## Finding the biaxial strain in the (001) plane that gives ZrHfO4 (P-4m2) a chosen density

For ZrHfO4 (P-4m2) I look for the biaxial strain in the (001) plane at which the density comes to 7.95 g/cm³, within 0.02 g/cm³, using PET-OMat-S calculations in UPET 0.3.1. Keep in mind that the only settings I am able to compute are -1.2, 0, +1.2 and +2.4 %.

At 0 % I obtain 8.10 g/cm³.

So far the result is too high, and I know that stretching a crystal usually lowers its density. That points me to +1.2 %. It gives 7.95 g/cm³. That meets the target 7.95 g/cm³ within the tolerance, and I stop.